Target: a density of states near the Fermi level of 0.16 states/eV per atom, within 0.02 states/eV per atom, among 11 films that contain carbon. Each candidate is calculated in turn with PBE in GPAW. Known values of the mean nearest-neighbour distance, from earlier calculations, are as follows.

| candidate | crystal structure | film | mean nearest-neighbour distance (Å) |
|---|---|---|---|
| HfNbC2(11-20) | R-3m | 9.7 Å | 2.1763 |
| TiTa2C3(10-10) | P-3m1 | 5.4 Å | 2.0263 |
| TiMoC2(10-10) | R-3m | 3.5 Å | 2.0427 |
| HfNbCN(110) | P4/mmm | 4.5 Å | 2.1591 |
| Hf5Nb3V2C10(11-20) | – | 8 Å, V at the surface | 2.1277 |
| V2CN(110) | P4/mmm | 8.3 Å | 2.0025 |
| Si2GeC(11-20) | P3m1 | 5.3 Å | 1.9999 |
| HfC(001) | rock salt | 11.6 Å | 2.2859 |
| TiNbAlC(11-20) | P-6m2 | 4.6 Å | 2.2384 |
| ZrHfC2(110) | P4/mmm | 9.4 Å | 2.2901 |
| Si5C(11-20) | P3m1 | 7.2 Å | 2.1129 |

Guided by earlier results for films that contain carbon, where a larger mean nearest-neighbour distance mostly came with a lower density of states near the Fermi level, the search picks candidates accordingly. Hf5Nb3V2C10(11-20) was calculated first and gives 0.30 states/eV per atom. The value is above target. A larger mean nearest-neighbour distance should help, so HfNbC2(11-20) (mean nearest-neighbour distance 2.1763 Å) was run next and gives 0.38 states/eV per atom. Against expectation, HfNbC2(11-20) lands further from the target. Mean nearest-neighbour distance alone does not decide the outcome, and the search goes on. With the result too high, the search moves to HfC(001), whose mean nearest-neighbour distance is 2.2859 Å, a larger value. It yields 0.15 states/eV per atom. This is the crystal the search was looking for, so it ends here.